**The minimum direct gap of crystals of two elements and the search for a target value**

A minimum direct gap of 2.00 eV is wanted, within 0.20 eV. The candidates are 15 crystals of two elements. Each is calculated in turn, with revTPSS in VASP 6.6.1. The mean atomic mass is already known for each candidate. It is listed below.

```json
[
  {"candidate": "Ge3N4", "structure": "I-43d", "mean atomic mass (u)": 39.13},
  {"candidate": "SiO2", "structure": "P6_3/mmc", "mean atomic mass (u)": 20.03},
  {"candidate": "AlSb", "structure": "wurtzite", "mean atomic mass (u)": 74.37},
  {"candidate": "CaSe", "structure": "rock salt", "mean atomic mass (u)": 59.52},
  {"candidate": "AlN", "structure": "rock salt", "mean atomic mass (u)": 20.49},
  {"candidate": "GaSb", "structure": "wurtzite", "mean atomic mass (u)": 95.74},
  {"candidate": "SiC7", "structure": "P-43m", "mean atomic mass (u)": 14.02},
  {"candidate": "AlAs", "structure": "wurtzite", "mean atomic mass (u)": 50.95},
  {"candidate": "Mg3As2", "structure": "P-3m1", "mean atomic mass (u)": 44.55},
  {"candidate": "SnC", "structure": "P6_3mc", "mean atomic mass (u)": 65.36},
  {"candidate": "TiO2", "structure": "P4_2/mnm", "mean atomic mass (u)": 26.62},
  {"candidate": "CdSe", "structure": "wurtzite", "mean atomic mass (u)": 95.69},
  {"candidate": "ZnO", "structure": "zinc blende", "mean atomic mass (u)": 40.69},
  {"candidate": "SrS", "structure": "rock salt", "mean atomic mass (u)": 59.84},
  {"candidate": "GaN", "structure": "rock salt", "mean atomic mass (u)": 41.87}
]
```

It has been found for crystals of two elements that, where the mean atomic mass is higher, the minimum direct gap is mostly smaller. This guides the search. The first choice is Mg3As2, with a result of 1.15 eV. Too low a value is found. Next comes TiO2, whose mean atomic mass is lower, at 26.62 u. The result is 1.93 eV. The target of 2.00 eV is met by this crystal. The search stops here.